From 13 crystals of space group R3m, a crystal with a minimum direct gap of 1.5 eV, within 0.1 eV, is to be found. Candidates are calculated singly with revPBE in SIESTA. The crystal structures were relaxed with PBE before these calculations.

For each candidate, the known mean atomic mass is given in the following table.

| candidate | mean atomic mass (u) |
|---|---|
| Sc2AlIn2N5 | 41.7 |
| LaSc2In2N5 | 52.8 |
| CdPbTe2 | 143.7 |
| Al4SbAsP2 | 45.8 |
| Al2Ga3P5 | 41.8 |
| Zn5TeSe2S2 | 67.7 |
| CdPbSe2 | 119.4 |
| YSc2In2N5 | 47.8 |
| Sc2GaIn2N5 | 45.9 |
| InAlSb2 | 96.3 |
| CdPbSeS | 107.7 |
| Al4InSb5 | 83.2 |
| B2PN | 16.7 |

Earlier results for crystals of space group R3m show that those with a higher mean atomic mass mostly have a smaller minimum direct gap. This is used to guide the choice of candidates.

First, Zn5TeSe2S2 is calculated. Its minimum direct gap is 0.5 eV.

Since the value is too low, B2PN is calculated next for its lower mean atomic mass of 16.7 u. The result is 1.5 eV.

With two runs made in total, this crystal is identified as the one sought.